### Finding the biaxial strain in the (010) plane that gives FeNiPdPt (Pmmm) a target Fermi velocity

For FeNiPdPt (Pmmm), I need the biaxial strain in the (010) plane that brings the Fermi velocity to 3.23 ×10⁵ m/s, within 0.01 ×10⁵ m/s. The runs use PBE in GPAW. I can only run the calculation at -3.6, -2.4, -1.2 and 0 %.

Starting point 0 %. Result: 3.27 ×10⁵ m/s. I started at one end of the available settings and the value was too high. Every remaining setting lies on one side. With -1.2 % the value is 3.23 ×10⁵ m/s. This is close enough to 3.23 ×10⁵ m/s. The search ends after two runs.